Using MACE with MACE-MPA-0, we calculate the Young's modulus of 10 crystals that contain zinc, one at a time, until one reaches 41.83 GPa within 4.00 GPa.

For each candidate, the formation energy is already known from earlier calculations:

```
candidate,formation energy (eV/atom)
LuMgZn2 (Heusler),-0.31
Na4MgZnSi2O8 (P1),-2.44
ZnGaIn3CdO8 (R3m),-1.67
Zn3CdO4 (R3m),-1.43
Zn2CdHg2Te5 (Imm2),-0.36
Zn2TeSe (P-6m2),-0.28
ZnBi2O6 (Pmn2_1),-1.00
Mg3ZnO4 (Cmmm),-2.49
CaZnO2 (Cmmm),-2.22
ZnS (wurtzite),-0.81
```

Among crystals that contain zinc, a higher formation energy has mostly gone with a lower Young's modulus in earlier results. We use this to pick candidates.

The first candidate is Na4MgZnSi2O8, with a Young's modulus of 91.00 GPa.

The result is above the target. Next is ZnGaIn3CdO8, with a higher formation energy of -1.67 eV/atom, giving 131.36 GPa.

The result for ZnGaIn3CdO8 moved away from the target, against the rule of thumb, so the formation energy is not all that counts. We continue the search. To bring the value down, the search moves to a higher formation energy and takes Zn2CdHg2Te5 (-0.36 eV/atom), which gives 40.71 GPa.

This crystal is the one we were looking for, and the search ends here after three runs.